### Finding the biaxial strain in the (001) plane that gives AlGa2As3 (Imm2) a chosen density

The aim is to find the biaxial strain in the (001) plane at which the density of AlGa2As3 (Imm2) reaches 4.969 g/cm³, within 0.010 g/cm³. Calculations with LDA in CP2K 2026.2 answer this. Only the settings -2, -1, 0, +1 and +2 % are accessible in the calculations.

The initial setting is 0 %. It gives 4.865 g/cm³. It is known that stretching a crystal usually lowers its density. With the current value too low, this fixes the side on which the next setting lies. The run at -1 % gave 4.919 g/cm³. Following a straight line through the two latest results, the target should lie near -1.9 %. The run is made at -2 % and yields 4.975 g/cm³. With this result, the target of 4.969 g/cm³ is met within the tolerance. The search is complete.